**Setting the volume per atom of Ru2SnPbO6 (P4/mmm) by means of pressure**

The volume per atom of Ru2SnPbO6 (P4/mmm) depends on the pressure. The aim is a value of 11.50 Å³, within 0.03 Å³. The runs use PBEsol in the unnamed code. Calculations are available only at 0, 2.5, 5, 7.5 and 10 GPa.

The search starts at 0 GPa. The result is 12.06 Å³. A result that is too high calls for a change of setting. The change is chosen because pressure lowers the volume per atom. 5 GPa is taken next. It yields 11.78 Å³.

A straight line through the last two runs reaches the target at about 10.0 GPa. The nearest available setting is 10 GPa. It gives 11.52 Å³. The tolerance is met. The search took three runs in total.